# Adjusting strain along [1-100] under uniaxial stress to reach a set density for WSe2 (P6_3/mmc)

At which strain along [1-100] under uniaxial stress does the density of WSe2 (P6_3/mmc) come to 9.409 g/cm³, within 0.007 g/cm³? This is determined by calculations with SevenNet-l3i5+D3(BJ) in SevenNet. The search is confined to -1, 0, +1 and +2 %, since runs are possible at these settings only.

The first run, at +2 %, gives 9.389 g/cm³. Status: the value is too low. It is known that stretching a crystal usually lowers its density. Setting +1 % lies on the side this indicates, and its result is 9.426 g/cm³. The target of 9.409 g/cm³ lies between the results for +1 % and +2 %, which are neighbouring settings, but neither result falls within tolerance. The closest is +1 %, at 9.426 g/cm³. Linear interpolation between the two reaches the target at about +1.5 %. The search ends without a matching setting.